### Selecting among films with (010) faces by work function

Which of the 16 films with (010) faces has a work function of 2.1 eV? A result within 0.1 eV is accepted, and the work function is obtained for each candidate separately from PBE calculations in VASP. For each candidate, the mean nearest-neighbour distance has been calculated previously. These values are collected in the table.

```
candidate       crystal structure                     film  mean nearest-neighbour distance (Å)
HfTiSi2(010)                    –   8 Å, Hf at the surface                                2.640
Li2CuO2(010)                 Immm                    7.4 Å                                1.916
BeAlInNi3(010)                  –  12 Å, In at the surface                                2.366
CuAgO2(010)                  C2/m                    5.7 Å                                1.830
TiVO4(010)                   Cmmm                    9.9 Å                                1.894
ZrTe(010)                    Pnma                    3.8 Å                                2.927
NiCu2(010)                   Immm                    3.6 Å                                2.452
TiTa3(010)                   Cmmm                    7.0 Å                                2.782
BaPb(010)                    Cmcm                   19.4 Å                                3.440
FeCo(010)                    Cmmm                   10.1 Å                                2.420
IrMoO5(010)                  Amm2                    7.9 Å                                1.877
GaIn2Sb2P(010)               Imm2                   20.0 Å                                2.610
YTlGe(010)                   Cmcm                   10.3 Å                                2.950
BaSrMg2(010)                    –   8 Å, Ba at the surface                                3.290
NiPtSiGe(010)              P2_1/m                    7.2 Å                                2.332
Ca2ZnSn(010)                 Amm2                    8.7 Å                                2.932
```

Among films with (010) faces, a larger mean nearest-neighbour distance has mostly been found to go with a smaller work function. The choice of candidates is guided accordingly.

The first candidate chosen is CuAgO2(010). Its work function is calculated as 5.8 eV.

This is too high, so a crystal with a larger mean nearest-neighbour distance is taken next: BaPb(010), whose mean nearest-neighbour distance is 3.440 Å. It gives 2.1 eV.

The crystal sought has thus been found, after two runs.